For TiWC (P3m1), find the pressure that gives a volume per atom of 12.171 Å³, within 0.020 Å³. Method PBE, program GPAW 26.7.0. Settings other than 0, 2.5, 5 and 10 GPa cannot be run.

Beginning at 5 GPa: 12.381 Å³. The value is too high. Since pressure lowers the volume per atom, the next setting is 10 GPa, which gives 12.159 Å³. The target of 12.171 Å³ is met within tolerance, so the search stops here.